Calculations with r2SCAN, run in the unnamed plane-wave code, are used to find the strain along [001] under uniaxial stress that brings the density of Nb2V2CN3 (Imm2) to 7.279 g/cm³, allowing 0.010 g/cm³ either way. The calculations can only be run at a fixed set of settings, however: -3, -1.5, 0, +1.5 and +3 %.

The first run, at 0 %, gives 7.173 g/cm³.

So far the value is too low. Since stretching a crystal usually lowers its density, the next setting to try is −3 %, which gives 7.285 g/cm³.

Close enough to the target of 7.279 g/cm³, that result ends the search.